Runs with PET-OMat-S in UPET 0.3.1 were used to locate the biaxial strain in the (100) plane at which the density of MnCoNiPd (Pmmm) equals 9.433 g/cm³ to within 0.010 g/cm³. Calculations can only be done at -3, -2, -1 and 0 %.

I started at 0 %, which gives 9.249 g/cm³.
So far the value is too low. The next setting follows from the fact that stretching a crystal usually lowers its density, which points to -1 %. Its result is 9.331 g/cm³.
Linearly, the last two runs point to about -2.2 %. The nearest setting is -2 %, and the calculation there gives 9.428 g/cm³.
The value is acceptably close to 9.433 g/cm³, so no further runs are needed.